At what uniaxial strain along x does the shortest interatomic distance of SnO2 (rutile) come to 2.060 Å, to within 0.001 Å? I looked for it with LDA, run in the unnamed code. Any run would have to use one of 0, +0.6, +1.2, +1.8, +2.4 and +3 %.

Starting at 0 %, I got 2.044 Å.

Right now the value is too low. Since stretching a crystal usually moves its atoms apart, I moved to +0.6 %. The value there is 2.050 Å.

From the last two runs, a linear estimate gives about +1.60 %. The closest available choice is +1.8 %. The result there is 2.061 Å.

This is close enough to 2.060 Å. The search ends after three runs.

The table below lists every run in the order it was done.

| strain (%) | shortest distance (Å) |
|---|---|
| 0 | 2.044 |
| 0.6 | 2.050 |
| 1.8 | 2.061 |